Screening crystals that contain zinc by maximum zone-centre phonon frequency without LO shift

Among 9 crystals that contain zinc, which one reaches a maximum zone-centre phonon frequency without LO shift of 1700 cm⁻¹, within 10 cm⁻¹? Calculations with AM05 in SIESTA go through them one at a time. From previous calculations, the mean nearest-neighbour distance of every candidate is known. The table lists them.

| candidate | structure | mean nearest-neighbour distance (Å) |
|---|---|---|
| ZnAu | CsCl type | 2.710 |
| LiZnN | half-Heusler | 2.108 |
| ZnAl3 | Cu3Au type | 2.791 |
| CdZnS2 | P-4m2 | 2.406 |
| ZnCdCu2O4 | P4/mmm | 2.183 |
| RbZn2BH2O3 | R32 | 1.645 |
| LiZnSb | half-Heusler | 2.749 |
| ZnGa4 | P4/nbm | 2.620 |
| Mg2ZnCdO4 | Pm | 2.007 |

Among crystals that contain zinc, a larger mean nearest-neighbour distance has mostly gone with a lower maximum zone-centre phonon frequency without LO shift in earlier results. That is used here to pick candidates.

For the first candidate, LiZnN, the calculated maximum zone-centre phonon frequency without LO shift is 527 cm⁻¹. The result is below the target. Moving to a smaller mean nearest-neighbour distance, we try RbZn2BH2O3 (1.645 Å), which gives 1700 cm⁻¹. That is a match, which ends the search after two runs.